# Candidate crystals of three elements for a prescribed maximum zone-centre phonon frequency without LO shift

Which of 9 crystals of three elements has a maximum zone-centre phonon frequency without LO shift of 371.2 cm⁻¹, within 20.0 cm⁻¹? Calculations with PBEsol in VASP are run for one candidate at a time. Previous calculations have determined the mean nearest-neighbour distance of all candidates. The table gives these results.

| candidate | mean nearest-neighbour distance (Å) |
|---|---|
| YRu2Ge2 (I4/mmm) | 2.5752 |
| CsPbBr3 (Pnma) | 3.0874 |
| Y2Ga3N5 (Immm) | 2.1720 |
| TaGaCu2 (Heusler) | 2.6095 |
| Ti3AuC (Pm-3m) | 2.2384 |
| TaAlO4 (Cmmm) | 1.9421 |
| ZnSnO2 (Pm) | 2.0076 |
| TiAlCu (P3m1) | 2.6563 |
| InAu2Sb (P-6m2) | 2.8014 |

Earlier results for crystals of three elements show that the mean nearest-neighbour distance and the maximum zone-centre phonon frequency without LO shift mostly move in opposite directions. This trend guides the choice of candidates.

For the first candidate, Ti3AuC, the maximum zone-centre phonon frequency without LO shift is 706.3 cm⁻¹. The value exceeds the target, so the search moves to a larger mean nearest-neighbour distance. The next candidate, InAu2Sb, has 2.8014 Å. It yields 163.1 cm⁻¹. A linear estimate from the last two results places the target near a mean nearest-neighbour distance of 2.5857 Å. The closest remaining candidate is YRu2Ge2, at 2.5752 Å. Its result is 295.8 cm⁻¹. The search ends without a match. The results so far and the rule that guided the search put the mean nearest-neighbour distance of the wanted crystal between 2.2384 Å and 2.5752 Å. None of the untried candidates falls in that range. The closest result was that of YRu2Ge2, at 295.8 cm⁻¹.